At which strain along [010] under uniaxial stress does the transverse strain of MgH2SeO5 (C2/c) reach 0.5 %, within 0.1 %? Calculations with PET-OMat-S in UPET 0.3.1 answer this. The available settings are -3, -1.5, +1.5 and +3 %, and no other values can be run.

The first run, at +1.5 %, gives -0.5 %.

The value so far is too low. Since a crystal that is stretched in one direction usually shrinks across it, the next setting to try is -1.5 %, which gives 0.5 %. Since this value lies within the tolerance, no further run is needed.